## Adjusting biaxial strain in the (001) plane to reach a target volume per atom in Zn3TeS2 (I-4m2)

This section finds the biaxial strain in the (001) plane at which the volume per atom of Zn3TeS2 (I-4m2) comes to 22.60 Å³, within 0.04 Å³, using calculations with SevenNet-0 in SevenNet 0.13.0. Calculations are available only at -4.5, -3, -1.5 and 0 %.

Starting at 0 %, the result is 23.14 Å³.

The value found up to this point is too high. Stretching a crystal usually gives it more volume, so the search moves to -1.5 %, where the result is 22.89 Å³.

On a straight line through the last two runs, the target falls at roughly -3.2 %. The next run is therefore at -3 %, which gives 22.62 Å³.

This meets the target of 22.60 Å³ within the tolerance, which ends the search.